Candidate search by ionisation energy across films with (001) faces

Target: an ionisation energy of 4.71 eV, within 0.10 eV, among 9 films with (001) faces. Each candidate is calculated in turn with revTPSS in VASP. Relaxation of the crystal structures had been carried out with PBE beforehand.

Earlier calculations give the band gap for every candidate, as listed below.

| candidate | crystal structure | film | band gap (eV) |
|---|---|---|---|
| MgF2(001) | rutile | 4.6 Å | 5.9 |
| LiAlO2(001) | P4_12_12 | 9.4 Å | 3.9 |
| AlBiO3(001) | C2/m | 13.5 Å | 1.7 |
| MgO(001) | Pm-3n | 9.4 Å | 0.9 |
| Lu2Sc2SeO5(001) | – | 12 Å, Se at the surface | 0.5 |
| LuScO3(001) | – | 12 Å, O at the surface | 4.1 |
| ZrTiO4(001) | P2_1 | 10.3 Å | 2.8 |
| TiGe2O6(001) | C2 | 5.9 Å | 3.0 |
| Si3Ge(001) | Cmcm | 7.8 Å, H-capped | 1.2 |

Earlier results for films with (001) faces show that those with a larger band gap mostly have a higher ionisation energy. This guides the choice of candidates.

Run 1: LiAlO2(001), with 6.32 eV. With the result too high, the search moves to AlBiO3(001), whose band gap is 1.7 eV, a smaller value. It yields 5.07 eV. On a linear estimate, the target corresponds to a band gap of about 1.1 eV. Running Si3Ge(001), the closest remaining candidate at 1.2 eV, gives 4.77 eV. That matches the target of 4.71 eV, and the search ends after three runs.